This search looks for the biaxial strain in the (001) plane that brings the volume per atom of MgZn4CdO6 (P2/m) to 10.457 Å³ within 0.020 Å³, using SIESTA 5.4.2 with PBE. You can choose from -1.6, -0.8, 0, +0.8 and +1.6 %. Other settings cannot be run.

We start at 0 % and get 10.660 Å³.

The result so far is too high. Since stretching a crystal usually gives it more volume, the next run moves to -1.6 %, which gives 10.447 Å³.

That meets the target: at -1.6 %, the value is 10.447 Å³. The search took two runs.

An interpolation between the calculated points puts exactly 10.457 Å³ at around -1.525 %.